**Crystals of space group P3m1 that contain carbon: selection of a candidate by elastic constant C13**

Calculations with PBE, performed in VASP 6.6.1 for one candidate at a time, are used to find which of 11 crystals of space group P3m1 that contain carbon has an elastic constant C13 of 55 GPa to within 3 GPa.

The table below lists the formation energy of the candidates, taken from earlier calculations.

```
candidate,formation energy (eV/atom)
In2CO,-0.083
Si3SnC4,0.120
Ga2CO,-0.465
HfWC,-0.451
TiWC,-0.497
Si5C,0.267
BaCd2TeC,0.031
Nb2CO,-0.854
Si7GeC8,-0.184
TiMoC,-0.497
ZrWC,-0.377
```

The choice of candidates is guided by earlier results for crystals of space group P3m1 that contain carbon, in which a higher formation energy mostly accompanies a lower elastic constant C13. The first candidate is ZrWC, with a calculated elastic constant C13 of 128 GPa. The value is above the target. A higher formation energy is therefore sought, and Si3SnC4 (0.120 eV/atom) is calculated next, giving 55 GPa. It is thus the crystal that was sought, and the search ends here.